Our task concerns Na2GeO3 (Cmc2_1). We look for the biaxial strain in the (001) plane at which its strain normal to the plane is -1.718 %, within 0.200 %. The calculations use PBEsol and run in Quantum ESPRESSO. Only the following settings can be chosen for a run: -3, -1.5, +1.5 and +3 %.

At +1.5 %, the first calculation yields -1.211 %. The current value is too high. Here the physics helps, since a crystal that is stretched in a plane usually gets thinner across it. The next setting is therefore +3 %. It gives -2.284 %. We are left with two neighbouring settings, +1.5 % and +3 %. Their results enclose the target, -1.718 %. Still, neither is close enough. The best we have is +1.5 %, which gives -1.211 %. A linear estimate puts the target at about +2.2 %.